Which of these 10 crystals that contain beryllium has a band gap of 1.45 eV, within 0.09 eV? To find out, I calculate the band gap for one candidate at a time with PBE in VASP 6.6.1. The table below lists the volume per atom for each candidate, taken from earlier calculations.

| candidate | structure | volume per atom (Å³) |
|---|---|---|
| BeSe | F-43m | 22.93 |
| BeF3 | R-3m | 15.76 |
| LaBe2 | Pmmn | 17.59 |
| BeSe3 | P-42_1m | 25.71 |
| CaBe2O3 | R-3m | 15.47 |
| Ti2BeH6 | Fm-3m | 6.15 |
| MgBeS3 | P3m1 | 18.10 |
| BeTe | wurtzite | 22.71 |
| Be4Se3 | P6mm | 17.06 |
| LiBe | P2_1/m | 12.28 |

What helps here is that, for crystals that contain beryllium, earlier results show a larger volume per atom mostly going with a larger band gap. I picked candidates on that basis.

The first candidate was BeTe, with a band gap of 2.25 eV. The result lies above the target. The next candidate was MgBeS3, with a smaller volume per atom of 18.10 Å³, and it gave 1.47 eV. That matches the target of 1.45 eV within the tolerance, so this is the crystal I was looking for. It took two runs to find it.